Matching a target band gap within a set of crystals that contain fluorine

The search covers 8 crystals that contain fluorine. Target: a band gap of 7.6 eV, within 0.2 eV. Each run is one PBEsol+D3(BJ) calculation in SIESTA 5.4.2 for one candidate. The crystal structures were relaxed beforehand with r2SCAN. For every candidate, we already know the mean atomic mass:

```
candidate          mean atomic mass (u)
CsAsF6 (R-3)                       40.2
BaCdAsF (P4/nmm)                   85.9
CsBiF6 (R-3)                       57.0
CaF2 (Pnma)                        26.0
Cs3BiAs2F18 (P-3)                  45.8
BaCdPF (P4/nmm)                    74.9
Cs3Bi2AsF18 (P-3)                  51.4
BaCdSbF (P4/nmm)                   97.6
```

In crystals that contain fluorine, mean atomic mass and band gap mostly move in opposite directions: a higher mean atomic mass goes with a smaller band gap. Earlier results show this, and we use it here. We start with BaCdAsF. The result is 1.0 eV. This is too low. So the next crystal should have a lower mean atomic mass. We take CaF2, with mean atomic mass 26.0 u. It gives 7.6 eV. So this is the crystal we were looking for.